Locating a wanted density of states near the Fermi level among crystals of space group I4/mmm that contain cobalt

Among 12 crystals of space group I4/mmm that contain cobalt, which one has a density of states near the Fermi level of 0.41 states/eV per atom to within 0.02 states/eV per atom? I find out by calculating candidates one by one with r2SCAN, in VASP 6.6.1. Before these calculations I relaxed the crystal structures with a different method, PBE. For every candidate I already have the mean atomic mass, as the following table shows.

```
candidate,mean atomic mass (u)
GdCo2Ge2,84
CoNi2Si6,38
Co2Ir,103
CoNi2Ge6,68
LaCo2Ge2,80
Co3Ag,71
Co3Pd2,78
Fe2Co3,58
CaCo2As2,62
Fe4CoPt3,108
FeCo2,58
InCo2Ni,73
```

I choose candidates with the help of earlier results for crystals of space group I4/mmm that contain cobalt: in these, the mean atomic mass and the density of states near the Fermi level mostly rise together, so a higher mean atomic mass points to a higher density of states near the Fermi level.

A first calculation, for Co3Pd2, gives a density of states near the Fermi level of 0.80 states/eV per atom. To bring the value down I take CoNi2Si6, whose mean atomic mass of 38 u is lower. It yields 0.14 states/eV per atom. Too low. I therefore pick CaCo2As2, whose mean atomic mass is higher at 62 u, and obtain 0.47 states/eV per atom. Too high. I therefore pick Fe2Co3, whose mean atomic mass is lower at 58 u, and obtain 0.41 states/eV per atom. So this is the crystal the search was meant to find.